The aim here is to find the share of Ta replaced by Nb at which Ta5VN6 (P-6) has a density of 8.66 g/cm³, to within 0.30 g/cm³, using r2SCAN in VASP. The calculations are limited to a fixed set of settings, namely 0, 20, 60, 80 and 100 %.

At 100 %, the starting point, the result is 7.48 g/cm³.

With the first run already at an end of the range and its value too low, there was just one direction left to go. Moving that way to 80 % gave 8.58 g/cm³.

With the result inside the tolerance around the target of 8.66 g/cm³, the search is complete.